Of 15 crystals of two elements, one was sought with a density of 3.5 g/cm³, within 0.3 g/cm³. The density was calculated candidate by candidate, using PBE in VASP 6.6.1. Before the runs, the mean atomic mass of all candidates was available, as follows.

\begin{tabular}{lr}
\hline
candidate & mean atomic mass (u) \\
\hline
HfSi (rock salt) & 103 \\
ScIn4 (Im-3m) & 101 \\
AsS5 (P6/mmm) & 39 \\
Ti3W (I4/mmm) & 82 \\
WSi4 (I4\_1/amd) & 59 \\
BTe3 (Cu3Au type) & 98 \\
SiBi (CsCl type) & 119 \\
HfPt2 (rutile) & 190 \\
B2Te (cubic Laves) & 50 \\
Hf2Nb (cubic Laves) & 150 \\
Bi2Te5 (P-62m) & 151 \\
Ga2As5 (R-3m) & 73 \\
CdSe2 (P4/mmm) & 90 \\
V2Si (antifluorite) & 43 \\
TaH (CsCl type) & 91 \\
\hline
\end{tabular}

For crystals of two elements, earlier results showed mean atomic mass and density rising together: where the mean atomic mass was higher, the density was mostly higher as well. The candidates were chosen accordingly.

The search began with BTe3. Result: 6.6 g/cm³.

Above target, so the search went to WSi4, whose mean atomic mass of 59 u is lower. Result: 5.9 g/cm³.

Since the value was too high, the next candidate needed a lower mean atomic mass. AsS5, at 39 u, was run and gave 3.3 g/cm³.

Its result lay within the tolerance, so this was the crystal looked for. The search ended after three runs.